The question is at which biaxial strain in the (0001) plane the electronic permittivity of SiC (wurtzite) reaches 7.17, within 0.01. We answer it with PBE+D3(BJ) calculations in VASP. Before these calculations, all structures had been relaxed with PBE. For this question, the choice is limited to 0, +1, +2 and +3 %, since those are the only settings at which runs are possible.

Run 1 is at 0 % and yields 7.07. We began at the edge of the range of settings, and the value fell short. The search can only continue on the remaining side, and the next candidate is +2 %, giving 7.17. That meets the target within the tolerance, which ends the search after two runs.